Finding the strain along [010] under uniaxial stress that sets the uniaxial stress of LaHfNO2 (I2_12_12_1)

This search looks for the strain along [010] under uniaxial stress at which LaHfNO2 (I2_12_12_1) has a uniaxial stress of 2.4 GPa, within 0.5 GPa. Each run uses MACE-MPA-0 in MACE. Runs are available only at -2, -1, +1 and +2 %.

The search starts at −2 %. The result is −5.3 GPa.

So far the result is too low. Because more stretching needs more tensile stress, the search moved to +1 %. That run gave 2.6 GPa.

The search finished after two runs. The last result is within the tolerance.

The runs, interpolated, reach exactly 2.4 GPa at about +0.92 %.